The aim here is to find the strain along [0001] under uniaxial stress at which AlN (wurtzite) attains a phonon-limited electron mobility at 300 K across the stress of 969.75 cm²/(V s), to within 10.00 cm²/(V s). The phonon-limited electron mobility at 300 K across the stress is computed with r2SCAN in VASP. The mobility also draws on other calculations: HSE06 bands from VASP, and GGA electron–phonon couplings from Quantum ESPRESSO. It should be kept in mind that the calculations were restricted to -2, -1, 0, +1 and +2 %.

The first run, at -2 %, gives 819.75 cm²/(V s).

Starting from an end setting, the search obtained a value below the target, so only settings on the opposite side remain under consideration. Of these, 0 % is taken next and gives 973.02 cm²/(V s). The value falls within the tolerance, and the search stops here, having used two runs.